**Pressure and the volume per atom of Se (C2/m)**

The task is to find the pressure that brings the volume per atom of Se (C2/m) to 26.7 Å³. A deviation of up to 0.2 Å³ is accepted. We use rVV10 in VASP 6.6.1. Only the settings 0, 1, 2, 3 and 4 GPa are available for runs.

The search begins at 0 GPa, with a result of 28.9 Å³. A value that is too high calls for a change of setting. Since pressure lowers the volume per atom, the change went toward 2 GPa. This gave 26.3 Å³.

The runs at 0 GPa and 2 GPa bracket the target. So we try 1 GPa, which lies between them. The result is 27.3 Å³. The search stops here with no match. The results for 1 GPa and 2 GPa enclose the target of 26.7 Å³, but neither is close enough. Of the two, 2 GPa is closer, with 26.3 Å³. A linear estimate puts the target at about 1.6 GPa.